**Finding the share of Ge replaced by Si at which Ge (diamond) reaches a target lattice parameter a**

At which share of Ge replaced by Si does the lattice parameter a of Ge (diamond) reach 5.7573 Å, within 0.0100 Å? We answer this with CHGNet 0.3.0 calculations in the chgnet package. In this exercise, calculations are limited to 0, 12.5, 50, 75 and 100 %.

Starting at 50 %, we obtain 5.6151 Å. Too low so far. Since one run says nothing about the direction, we add a run at 100 %. It gives 5.4610 Å. The linear estimate from the last two runs is about 4 %. Of the available settings, 0 % is nearest. It gives 5.7584 Å. That meets the target of 5.7573 Å within the tolerance, and the search ends.

To keep track, every run mentioned above is listed here in the order in which it was made.

```
share replaced (%)   a (Å)
50                  5.6151
100                 5.4610
0                   5.7584
```